Finding the pressure that gives Mg2Zn5O7 (R3m) a chosen band gap

At which pressure does the band gap of Mg2Zn5O7 (R3m) reach 1.61 eV, to within 0.01 eV? We answer this with r2SCAN calculations in VASP. We can run the calculations at 0, 4, 8, 12 and 16 GPa, and at no other settings.

The first run, at 12 GPa, gives 1.58 eV. The value is below the target. Since one run gives no direction, we try 4 GPa next, which gives 1.51 eV. A straight line through the two latest results hits the target at about 15.4 GPa. The closest setting is 16 GPa, with a result of 1.61 eV. That is within the tolerance, which ends the search after three runs.